# Tuning the density of Ti2N (rutile) by biaxial strain in the (110) plane

Target: a density of 5.01 g/cm³ for Ti2N (rutile), within 0.02 g/cm³. I vary the biaxial strain in the (110) plane and calculate with PBEsol, using VASP 6.6.1. I can only run the calculation at -1.2, 0, +1.2 and +2.4 %.

I begin with 0 % and get 5.04 g/cm³. So far the result is too high. I know that stretching a crystal usually lowers its density. That points to +2.4 %, and there I got 4.87 g/cm³. Bracketed by 0 % and +2.4 %. I try +1.2 %, which lies between, and get 4.95 g/cm³. I found no setting within the tolerance. Between the neighbours 0 % and +1.2 % the result passes 5.01 g/cm³, at about +0.4 % if I draw a straight line. The nearer of the two is 0 %, with 5.04 g/cm³.